### Looking among crystals that contain gallium for a given elastic constant C44

Among 13 crystals that contain gallium, we look for one with an elastic constant C44 of 14.0 GPa, to within 3.0 GPa. Each candidate is calculated in turn with SevenNet-l3i5, using SevenNet.

For each candidate the formation energy is known from earlier calculations, and the values are as follows.

```
candidate	structure	formation energy (eV/atom)
GaInAs2	P3m1	-0.264
GaIrO4	I4_1md	-1.144
AlGa4SbAs4	I-4m2	-0.325
GaNi6Sn	P-6m2	-0.240
AlGaIn2Sb4	R3m	-0.118
AlGaInP3	P3m1	-0.406
MgGaN	P4/nmm	-0.429
GaInCu2O4	P-3m1	-1.196
AlGa3Cu4O8	P-3m1	-1.512
Ti3GaN2	P6_3/mmc	-1.451
Al3GaO6	R-3	-2.647
Al2GaSbAs2	I-4m2	-0.319
Ga3Te2S	P-3m1	-0.240
```

Among crystals that contain gallium, a higher formation energy has mostly gone with a lower elastic constant C44 in earlier results. We use this to decide which candidate to try. First we calculate AlGa3Cu4O8 and obtain 30.7 GPa. That is too high, so we turn to a crystal with a higher formation energy: GaIrO4, whose formation energy is -1.144 eV/atom. It gives 91.7 GPa. The result for GaIrO4 moved away from the target, against the rule of thumb, so the formation energy is not all that counts. We continue with the search. Since the value is too high, we pick a candidate with a higher formation energy. That is AlGaIn2Sb4, at -0.118 eV/atom, which yields 12.4 GPa. So this is the crystal in question, and no further candidates need to be checked.